# Search over strain along [100] under uniaxial stress for a prescribed minimum direct gap of AgBi2S3Br (P2_1/m)

The aim is to find the strain along [100] under uniaxial stress at which the minimum direct gap of AgBi2S3Br (P2_1/m) reaches 1.397 eV, within 0.005 eV. This is determined by calculations with MS2 in VASP 6.6.1. The atomic positions and cell parameters were fixed at the result of a preceding relaxation with PBEsol. The set of admissible settings is restricted to -2.4, -1.2, 0, +1.2 and +2.4 %.

Starting at 0 %, the value obtained is 1.411 eV.

The result lies above the target. To establish which way the value moves, a further run is made at +1.2 %. It yields 1.395 eV.

This is sufficiently close to 1.397 eV, and the search concludes at this point.